### Locating a target density of states near the Fermi level within films that contain arsenic

Target: density of states near the Fermi level of 0.537 states/eV per atom, tolerance 0.010 states/eV per atom. Candidates: 11 films that contain arsenic. Method: PBEsol. Program: GPAW 26.7.0. Calculations are made one candidate at a time. Table: mean nearest-neighbour distance of each candidate, taken from earlier calculations.

```
candidate          crystal structure                     film  mean nearest-neighbour distance (Å)
Ti4ZnAs4Se(001)               I4/mmm                   10.1 Å                                2.459
LaCo2As2(101)                 I4/mmm                   11.2 Å                                2.415
KFe2As2(101)                  I4/mmm                    3.6 Å                                2.513
KCo2SbAs(100)                   I4mm                    5.7 Å                                2.499
SnAs(110)                          –  12 Å, Sn at the surface                                2.746
Ba2AuPtAs2(11-20)              P-6m2                    6.6 Å                                2.731
Y2Al3As2(001)                   C2/m                   21.0 Å                                2.727
TaNb3AsP3(010)                    Cm                    6.7 Å                                2.460
Li3As(111)                Cu3Au type                    6.8 Å                                2.674
Al2GaAs3(001)                   Immm                   16.8 Å                                2.577
Ta2AsP(010)                     Imm2                    8.5 Å                                2.515
```

In earlier results for films that contain arsenic, crystals with a larger mean nearest-neighbour distance mostly had a lower density of states near the Fermi level, and this is used to direct the search. Starting with Y2Al3As2(001), the calculation yields a density of states near the Fermi level of 0.343 states/eV per atom. The value is too low. Al2GaAs3(001), with its smaller mean nearest-neighbour distance of 2.577 Å, is calculated next and yields 0.495 states/eV per atom. The two most recent results, on a straight line, reach the target at a mean nearest-neighbour distance of approximately 2.536 Å. Calculated next: Ta2AsP(010) (2.515 Å), with 0.665 states/eV per atom. The search ends here without a candidate. According to the rule that guided it and the values computed so far, the wanted crystal would have a mean nearest-neighbour distance from 2.515 Å to 2.577 Å, and none of the candidates not yet computed lies in that interval. Of the crystals computed, Al2GaAs3(001) came closest, at 0.495 states/eV per atom.